## A search by minimum direct gap among crystals that contain caesium

Which of 11 crystals that contain caesium has a minimum direct gap of 2.78 eV, within 0.20 eV? We calculate the minimum direct gap with PBE in PySCF, one candidate at a time. A relaxation with PBEsol precedes these calculations and supplies the structures. Each candidate comes with a known mean atomic mass, as listed below:

```
candidate,structure,mean atomic mass (u)
CsRbSnF6,P3m1,50.1
CsRbZrF6,P3m1,47.1
Cs2PtC2,P-3m1,97.0
CsPbCl3,Pnma,89.3
CsI,rock salt,129.9
Cs2PtSi2,P-3m1,103.4
Cs2PbO3,Cmcm,86.8
CsRbTiF6,P3m1,42.2
Cs2GePbCl6,Fm-3m,75.8
Cs2TeCl6,Fm-3m,67.3
CsCl,zinc blende,84.2
```

To choose among the candidates, the search uses what earlier results show for crystals that contain caesium, namely that a higher mean atomic mass mostly comes with a smaller minimum direct gap.

The search starts with Cs2GePbCl6, whose minimum direct gap comes out as 1.25 eV.

Since the value is too low, we choose CsRbSnF6, with a lower mean atomic mass of 50.1 u. The calculation gives 5.50 eV.

A linear estimate gives a mean atomic mass of about 66.5 u. Cs2TeCl6 comes nearest among the remaining candidates, with 67.3 u, and its result is 2.79 eV.

This crystal is therefore the one the search looks for.